### Biaxial strain in the (001) plane as a control on the strain normal to the plane of Ca2LaPC (P4mm)

The task is to find the biaxial strain in the (001) plane at which the strain normal to the plane of Ca2LaPC (P4mm) reaches −1.07 %, within 0.20 %, using PBEsol calculations in GPAW. Runs are possible at -1.5, -0.75, +0.75 and +1.5 % only, so the answer has to be one of these settings.

The first run, at −1.5 %, gives 1.78 %.

It is known that a crystal that is stretched in a plane usually gets thinner across it. With the current value too high, this points to +0.75 %, and the result there is −1.15 %.

With this value inside the tolerance, the search stops after two runs.